The question here is at which biaxial strain in the (0001) plane the strain normal to the plane of Sc4InN5 (R-3m) reaches 0.4 %, within 0.1 %. Calculations with PBEsol in Quantum ESPRESSO are used to answer it. Only the settings -1.6, -0.8, +0.8 and +1.6 % were available for the runs.

Starting at -1.6 %, the calculation gives 0.8 %. It is known that a crystal that is stretched in a plane usually gets thinner across it. With the present value too high, the next run therefore uses +0.8 %, which yields -0.4 %. According to a linear estimate from the last two runs, the target lies near -0.80 %. The closest available setting, -0.8 %, gives 0.4 %. Here the tolerance is met, and the search stops after three runs in total.